# Al2O3 (R-3c): adjusting the strain along [0001] under uniaxial stress to match a given volume per atom

In this exercise we ask at which strain along [0001] under uniaxial stress the volume per atom of Al2O3 (R-3c) reaches 8.878 Å³, within 0.007 Å³. We answer it with PBE calculations in GPAW. The available settings are limited to 0, +0.8, +1.6 and +2.4 %.

The first run, at 0 %, gives 8.837 Å³. The current value is too low, and stretching a crystal usually gives it more volume. Both together point to +0.8 % as the next setting. Running it gives 8.882 Å³.

This is within the tolerance, so the search ends here. To hit 8.878 Å³ exactly, interpolation between the runs suggests a setting of about +0.729 %.